The share of Te replaced by S at which MgTe (wurtzite) reaches a target lattice parameter a

We look for the share of Te replaced by S that brings the lattice parameter a of MgTe (wurtzite) to 4.25 Å within 0.03 Å, using PBEsol in VASP 6.6.1. Runs are possible at 0, 25, 50, 75 and 100 %, and at no other setting.

We begin with 75 %. The result is 4.17 Å.

The value is too low. A single run cannot show the direction, so a second run at 25 % follows and gives 4.43 Å.

The linear estimate from the last two runs points to about 60 %. We run at 50 %, the closest available setting, and obtain 4.31 Å.

The target 4.25 Å lies between the results for 50 % and 75 %, which are neighbouring settings, but neither result falls within the tolerance. The closest is 50 %, with 4.31 Å. A straight line between the two results reaches the target at about 61 %.